The task is to identify, from 11 crystals that contain chlorine, a crystal whose Debye temperature equals 122 K within 10 K. I proceed candidate by candidate, calculating the Debye temperature with PET-MAD-S 1.6 in UPET.

To guide the search, I use the mean atomic mass, which is known for all candidates and given below.

```
candidate	mean atomic mass (u)
LiAgCl2 (R-3m)	46.43
TlCl (Cmcm)	119.91
Rb2WCl6 (Fm-3m)	63.05
Ba2AuClO2 (R-3m)	89.85
CaClF (P4/nmm)	31.51
CsTlCl2 (P-3m1)	102.05
Mg2PCl (P3m1)	28.76
K6CdCl8 (Fm-3m)	42.04
K2ClF (P4/mmm)	33.16
Tl2BrCl (R-3m)	131.03
TiZnCl6 (R-3)	40.74
```

My choice is guided by earlier results for crystals that contain chlorine, in which those with a higher mean atomic mass mostly show a lower Debye temperature.

The first candidate is Mg2PCl, with a Debye temperature of 371 K.

The result is above the target. Moving to a higher mean atomic mass, I took TlCl, at 119.91 u, which gives 111 K.

This is too low, so I turned to a crystal with a lower mean atomic mass: CsTlCl2, whose mean atomic mass is 102.05 u. It gives 120 K.

With this, I have found the crystal sought. The search took three runs.